Which share of N replaced by P gives WN2 (P-6m2) a lattice parameter c of 3.89 Å? We accept results within 0.06 Å. The calculations use UPET with PET-OMat-S. We can only run the calculation at 0, 25, 50, 75 and 100 %. No other settings are available.

The first setting is 25 %. It gives 4.20 Å. We are above the target. To find the direction, we also run at 50 %. This gives 4.46 Å. We moved the wrong way. At 0 %, on the other side, we get 3.92 Å. This is close enough to 3.89 Å. The search ends after three runs.